Searching among films that contain germanium for a crystal with a target surface energy

Which of 10 films that contain germanium has a surface energy of 2.2 J/m², within 0.1 J/m²? The surface energy is calculated for one candidate at a time with SevenNet-l3i5+D3(BJ) in SevenNet. The table below summarises the mean nearest-neighbour distance for each candidate, taken from earlier calculations.

```
candidate        crystal structure    film  mean nearest-neighbour distance (Å)
GeO2(110)                   rutile  15.9 Å                               1.8708
LaTaSiGeO8(100)              I-4m2   6.9 Å                               1.7870
SiGeN2O(010)                    Cm   7.5 Å                               1.6949
Ti2GeSnO8(001)                Immm   9.8 Å                               1.8996
MgGeN2(11-20)                 P3m1   8.0 Å                               1.8715
GeSnO4(001)                 P2_1/c  10.3 Å                               1.8835
CsGeCl3(11-20)                 R3m   7.7 Å                               2.6034
HfGeO4(001)                 I4_1/a  10.6 Å                               1.8425
Al2SiGeO7(010)                  Cm  11.8 Å                               1.7205
SiGeO4(001)                 P2_1/c   9.4 Å                               1.7325
```

The choice of candidates is guided by a trend seen in earlier results for films that contain germanium: where the mean nearest-neighbour distance is larger, the surface energy is mostly lower.

1. Candidate 1 is LaTaSiGeO8(100), giving 0.8 J/m².
2. The value is too low. We move to a smaller mean nearest-neighbour distance and take SiGeN2O(010) (1.6949 Å), which gives 2.2 J/m².

The result for SiGeN2O(010), 2.2 J/m², meets the target, and the search ends there after two runs.